The task is to pick from 12 crystals that contain carbon the one whose maximum zone-centre phonon frequency without LO shift comes within 20 cm⁻¹ of 1073 cm⁻¹. Calculations with PBE in VASP are run for one candidate at a time.

Each candidate is listed below together with its mean atomic mass, which is known beforehand.

```
candidate         mean atomic mass (u)
ZrTaC2 (P4/mmm)                   74.0
CO2 (R32)                         14.7
NbVPC (R3m)                       46.7
HfC (P6_3mc)                      95.3
Sr2P2CCl2 (C2/m)                  45.7
NbVBC (R3m)                       41.7
Nb2CN (P-3m1)                     53.0
SiCO4 (I-4)                       17.3
WSiC2 (P-4m2)                     59.0
Ta2CN (P-6m2)                     97.0
Sn5C3 (P-43m)                     78.7
WC (zinc blende)                  97.9
```

Earlier results for crystals that contain carbon show that mean atomic mass and maximum zone-centre phonon frequency without LO shift mostly move in opposite directions, so that a higher mean atomic mass tends to go with a smaller value of maximum zone-centre phonon frequency without LO shift. We use this to guide the choice among the candidates. The search opens with Nb2CN, whose maximum zone-centre phonon frequency without LO shift is 704 cm⁻¹. This is too low, so we turn to a crystal with a lower mean atomic mass: CO2, whose mean atomic mass is 14.7 u. It gives 1197 cm⁻¹. If the last two results are joined by a straight line, the target falls at a mean atomic mass of about 24.3 u. The remaining candidate closest to this is SiCO4, with 17.3 u, and we find 1072 cm⁻¹. This crystal is therefore the one we were looking for.